Dependence of the mean nearest-neighbour distance of ZrCl (single layer) on biaxial strain in its plane

The aim is the biaxial strain in its plane that brings the mean nearest-neighbour distance of ZrCl (single layer) to 2.612 Å within 0.001 Å. The calculations use PBEsol in GPAW 26.7.0. Calculations are available only at -0.8, 0, +0.8 and +1.6 %.

The calculation at 0 %, the starting point, gives 2.604 Å. The value so far is too low. Since stretching a crystal usually moves its atoms apart, the next run used +1.6 %, which gave 2.612 Å. This value falls within the tolerance, and no further runs are needed.